### The minimum direct gap of Al3BN4 (P-43m) as a function of biaxial strain in the (001) plane: locating a target value

We look for the biaxial strain in the (001) plane that brings the minimum direct gap of Al3BN4 (P-43m) to 4.39 eV, allowing a tolerance of 0.03 eV. The calculations use G0W0@PBEsol in VASP 6.6.1. Note for reference: the atomic positions and cells were relaxed with PBEsol before these calculations were run. Calculations are available only at 0, +1.2, +2.4 and +3.6 %, so the answer has to be one of these settings.

A first calculation at 0 % yields 4.70 eV. Starting from the end of the range gave a value that was too high. That leaves settings on one side only. With +2.4 % the result is 4.39 eV. This lies within the tolerance, so 4.39 eV counts as reached after two runs in total.